The aim of this numerical experiment is to find, among 11 crystals of four elements, one whose effective hole mass is 1.951 mₑ within 0.070 mₑ. The effective hole mass is calculated with optB88-vdW in SIESTA, one candidate at a time. All calculations start from crystal structures that had been relaxed beforehand with PBEsol. The table below gives, for each candidate, the minimum direct gap obtained in earlier calculations.

```
candidate     structure  minimum direct gap (eV)
AlGa4As4P           R3m                    0.871
HfSiSn2O8          P2/m                    1.993
LiInH2F2            R3m                    2.827
CaZr3Pb2O9         P4mm                    3.180
LaScHf2O7            C2                    4.407
HfTi2SiO8          P2/m                    1.683
Al2GaIn2P5           Cm                    1.820
AlGa3In2N6         P31m                    1.399
Sr2ZrPbO6         Fm-3m                    2.697
Sc2Ge2Te3Se2         Cm                    1.130
Zr2HfSiO8         I-42m                    4.441
```

In earlier results for crystals of four elements, those with a larger minimum direct gap have mostly shown a larger effective hole mass too, and the selection of candidates relies on this. The calculation for HfTi2SiO8, the first candidate, yields 1.855 mₑ. Because the last result is too low, we move to Al2GaIn2P5, whose minimum direct gap of 1.820 eV is larger. The calculation yields 0.266 mₑ. The calculation for Al2GaIn2P5 does not follow the rule of thumb and leaves the value further from the target. The minimum direct gap is therefore not the sole factor, and the search continues. To raise the value toward the target, a crystal with a larger minimum direct gap is chosen next: LaScHf2O7, at 4.407 eV, which gives 1.661 mₑ. This is too low, so the next candidate should have a larger minimum direct gap. We choose Zr2HfSiO8, whose minimum direct gap is 4.441 eV, and obtain 2.012 mₑ. The crystal therefore matches the target within the tolerance and is the one the search was looking for.